The question here is what biaxial strain in the (0001) plane brings the mean nearest-neighbour distance of CuPt (R-3m) to 2.6332 Å, to within 0.0005 Å. Calculations with PBEsol in GPAW answer it. For this check, the available settings are -1, -0.5, 0, +0.5 and +1 %, so the answer has to come from one of those.

Run 1 at 0 % comes out at 2.6360 Å. Above target. To see which way to go, the next run is at -0.5 %, with 2.6387 Å.

A straight line through the last two runs reaches the target at about +0.52 %. The nearest available setting is +0.5 %, which gives 2.6335 Å. Close enough to the target of 2.6332 Å. Done after three runs.